## Which share of N replaced by C gives the wanted density of states near the Fermi level for ScN (rock salt)

For ScN (rock salt), I need the share of N replaced by C that brings the density of states near the Fermi level to 0.016 states/eV per atom, within 0.030 states/eV per atom. The runs use PBE in GPAW. I relaxed all crystal structures with PBEsol before these calculations. I can only run the calculation at 0, 25, 50 and 75 %.

The first run, at 50 %, gives 0.432 states/eV per atom. Too high, direction unknown. I try 25 % and get 0.248 states/eV per atom. Closer, not there yet. I continue to 0 % and get 0.035 states/eV per atom. That is within the tolerance, so I stop here.